**SiO2 (rutile): adjusting the strain along [100] under uniaxial stress to reach a given volume per atom**

The task is to find the strain along [100] under uniaxial stress at which SiO2 (rutile) has a volume per atom of 7.57 Å³, to within 0.01 Å³, using calculations with BKS in LAMMPS. The calculations in this exercise can only be run at the following settings: -3, -1.5, 0, +1.5 and +3 %.

As a starting point we take 0 %, and the result is 7.62 Å³. Since the value is too high and stretching a crystal usually gives it more volume, there is no need to test settings on the other side. The next run, at −3 %, produces 7.52 Å³. The linear estimate based on the last two runs is about −1.5 %. Since −1.5 % is the nearest setting we have, we run there and find 7.57 Å³. That meets the target of 7.57 Å³: at −1.5 % the value is 7.57 Å³, and the search ends after three runs.